Using the chgnet package with CHGNet 0.3.0, we change the strain along [0001] under uniaxial stress for CoCu2Pd3Sn6 (P-3m1) until its mean nearest-neighbour distance lies within 0.001 Å of 2.627 Å. Runs can be done only at -3, -2, -1 and 0 %.

A first calculation at 0 % yields 2.652 Å. So far the result is too high, and stretching a crystal usually moves its atoms apart. The search therefore moves to -2 % and obtains 2.636 Å.

A straight line through the last two runs reaches the target near -3.1 %. The nearest available setting is -3 %, which gives 2.627 Å. The result is close enough to 2.627 Å, and the search ends here.

The following table gives every run described above, listed in the order of execution.

```json
[
  {"strain (%)": 0, "mean nearest-neighbour distance (Å)": 2.652},
  {"strain (%)": -2, "mean nearest-neighbour distance (Å)": 2.636},
  {"strain (%)": -3, "mean nearest-neighbour distance (Å)": 2.627}
]
```